Goal: find the strain along [010] under uniaxial stress at which the minimum direct gap of Si2N2O (Cmc2_1) reaches 7.235 eV, within 0.004 eV. Calculations with PBE0@PBE in GPAW 26.7.0 are used to answer this. Structures were relaxed beforehand with PBEsol. Only 0, +1, +2 and +3 % are available as settings for the runs.

The search starts at 0 %, which gives 7.258 eV.

With the starting run at the edge of the range and its value too high, all remaining candidates lie on one side. Result for +2 %: 7.208 eV.

Fitting a straight line to the last pair of runs points to about +0.9 %. At +1 %, the nearest setting on offer, the result is 7.234 eV.

Close enough to 7.235 eV. Done after three runs.